### Finding the strain along [001] under uniaxial stress that gives LaB6 (Pm-3m) a target volume per atom

The goal is a volume per atom of 9.809 Å³, within 0.010 Å³, for LaB6 (Pm-3m), and the setting we vary is the strain along [001] under uniaxial stress. All runs use PBEsol+D3(BJ) in GPAW 26.7.0. Because runs can only be done at -1.5, -0.75, 0, +0.75 and +1.5 %, the question has to be settled at one of these settings.

A first run at 0 % comes out at 9.870 Å³.

Our current value is too high. Physics points the way here: stretching a crystal usually gives it more volume. Following that, we moved to −1.5 % and obtained 9.738 Å³.

Drawing a straight line through the last two results puts the target near −0.69 %, so we run at −0.75 %, the closest setting available, and get 9.804 Å³.

This lies within the tolerance of the target, so the search ends here, after three runs.